A search of crystals that contain carbon for a specified maximum zone-centre phonon frequency without LO shift

From 11 crystals that contain carbon, a crystal is to be identified whose maximum zone-centre phonon frequency without LO shift is 610 cm⁻¹, within 20 cm⁻¹. The maximum zone-centre phonon frequency without LO shift is obtained one candidate at a time from PET-OMAD-S calculations in UPET. For each candidate, the already known mean atomic mass is listed below.

| candidate | mean atomic mass (u) |
|---|---|
| TiSi3C4 (Cm) | 22.5 |
| Cd4CCl4 (I4/mmm) | 67.1 |
| Y6InPbC2 (P4/mmm) | 87.9 |
| HfSi3Ge2C2 (P3m1) | 54.0 |
| Ge4SnPb4C (R3m) | 125.0 |
| TaNb4C5 (R-3m) | 61.3 |
| Ta2WCN2 (Amm2) | 97.6 |
| NbAlC2 (P-6m2) | 36.0 |
| NbSi7Ge4C4 (P3m1) | 39.3 |
| Si3Ge3PbC (P3m1) | 65.2 |
| Hf3Ti3C4 (P3m1) | 72.7 |

Among crystals that contain carbon, the maximum zone-centre phonon frequency without LO shift has in earlier results mostly fallen as the mean atomic mass rises, and the search is guided accordingly.

The first crystal calculated is NbSi7Ge4C4, with a result of 836 cm⁻¹.

The result lies above the target. The next choice is therefore Hf3Ti3C4, whose mean atomic mass of 72.7 u is higher. Its result is 639 cm⁻¹.

The last two results suggest, by a linear estimate, a mean atomic mass of about 77.6 u. Y6InPbC2 is closest among those left, at 87.9 u. It yields 494 cm⁻¹.

The search therefore ends without a match. On the evidence of the results so far and the rule that guided the search, the wanted crystal should have a mean atomic mass between 72.7 u and 87.9 u, yet none of the untried candidates falls within that interval. The closest value obtained was that of Hf3Ti3C4, at 639 cm⁻¹.